The aim is to find the pressure at which YAl5N6 (P-3m1) has a density of 4.60 g/cm³, within 0.01 g/cm³. Each run is a rev-vdW-DF2 calculation in CP2K 2026.2. Only the settings 0, 4, 8 and 12 GPa are available for runs.

At 0 GPa, the result is 4.52 g/cm³. The result so far is too low, and pressure raises the density. This points to 8 GPa. Result: 4.68 g/cm³. The last two results, joined by a straight line, reach the target at about 4.0 GPa. At 4 GPa, the nearest available setting, the result is 4.60 g/cm³. That meets the target of 4.60 g/cm³. Search complete.